The minimum direct gap is to be 1.616 eV, within 0.400 eV, for one of 10 crystals of space group Fm-3m. Candidates are calculated singly with GLLB-SC, using GPAW 26.7.0. Structural relaxation had been carried out beforehand with r2SCAN. The table gives the known mean atomic mass of each candidate.

```
candidate   mean atomic mass (u)
Cs2PtI6                   135.81
Cs2KScI6                  111.13
Cs2AgSbCl6                 70.81
BaSrTi2O6                  41.67
Cs2GeF6                    50.27
Ba2TiSnO6                  53.72
Na3InF6                    29.78
Sr2AlSbO6                  42.00
Sr2GaSbO6                  46.27
CaSiF6                     22.77
```

Among crystals of space group Fm-3m, a higher mean atomic mass has mostly gone with a smaller minimum direct gap in earlier results, and we use this to choose. First, Na3InF6: 9.850 eV. The result is too high, so a crystal with a higher mean atomic mass comes next: Cs2KScI6, with a mean atomic mass of 111.13 u. It gives 4.300 eV. Since the value exceeds the target, we choose a higher mean atomic mass: Cs2PtI6 (135.81 u), which gives 1.161 eV. Hence the search for the target of 1.616 eV ends after three runs with no match. Both the guiding rule and the results obtained call for a mean atomic mass between 111.13 u and 135.81 u, and none of the candidates still untried meets this. The nearest was Cs2PtI6's value of 1.161 eV.